We seek the strain along [001] under uniaxial stress at which Co2PdPt (Cmmm) has a transverse strain of 0.477 %, to within 0.050 %. The answer comes from PET-OMat-S calculations run in UPET 0.3.1. Runs can be carried out at -2, -1, +1 and +2 %, and at no other setting.

At +1 %, the first calculation gives −0.268 %.

So far the value is too low. The relevant fact is that a crystal that is stretched in one direction usually shrinks across it. Accordingly, −1 % is tried next. Its result is 0.249 %.

A linear estimate from the last two results points to about −1.9 %. The closest setting that can be used is −2 %. It yields 0.481 %.

This meets the target of 0.477 % within the tolerance. Three runs were needed in total.

Table 1 gathers the runs described in this section. Each row corresponds to one run, in the order performed.

```
strain (%)  transverse strain (%)
1                          −0.268
−1                          0.249
−2                          0.481
```